Aim: find the pressure at which Al3InAs2P2 (Pmm2) has a mean nearest-neighbour distance of 2.422 Å, within 0.001 Å, using r2SCAN in VASP 6.6.1. The only available settings are 0, 0.5, 1 and 1.5 GPa.

Starting at 0 GPa gives 2.427 Å.

Because pressure usually brings the atoms closer together, a value that is too high points to 0.5 GPa as the next setting. It gives 2.422 Å.

This meets the target of 2.422 Å within tolerance, and no further runs are needed.